A search of crystals that contain tin for a specified elastic constant C11

Which of 15 crystals that contain tin has an elastic constant C11 of 99.8 GPa, within 3.0 GPa? We calculated the elastic constant C11 with PET-MAD-S 1.6 in UPET 0.3.1, one candidate at a time. Values of the formation energy from earlier calculations are collected for all candidates in the following table.

| candidate | structure | formation energy (eV/atom) |
|---|---|---|
| GeSn6C5 | R3 | 0.7550 |
| CuAgAuSn | P3m1 | 0.1937 |
| HgSnPbSe3 | P3m1 | -0.4035 |
| CuAgSn | I4/mmm | 0.0934 |
| AlCuSn2P4 | I-4 | -0.2720 |
| YSn3 | Cu3Au type | -0.4031 |
| Li6WSnS8 | P-42m | -1.0200 |
| CdSnBiSb | R3m | -0.0278 |
| Sc2AuSn | F-43m | -0.2463 |
| GeSnTeSe | P4/mmm | -0.1729 |
| KSn2AsBr2 | P-6m2 | -0.8506 |
| Hg3Pt2Sn | R3m | -0.1383 |
| Si4Ge7Sn3 | R3m | 0.0708 |
| MgSnSe2 | P-6m2 | -0.7440 |
| Si2Ge7Sn | R3m | 0.0465 |

The choice of candidates was guided by earlier results for crystals that contain tin, in which a higher formation energy mostly goes with a higher elastic constant C11.

The first candidate, Li6WSnS8, gives an elastic constant C11 of 26.9 GPa.

As the result falls short of the target, we turned to a crystal with a higher formation energy, namely AlCuSn2P4 (-0.2720 eV/atom), which yields 99.4 GPa.

This agrees with the target of 99.8 GPa within the tolerance, so this crystal is the one sought, identified after two runs.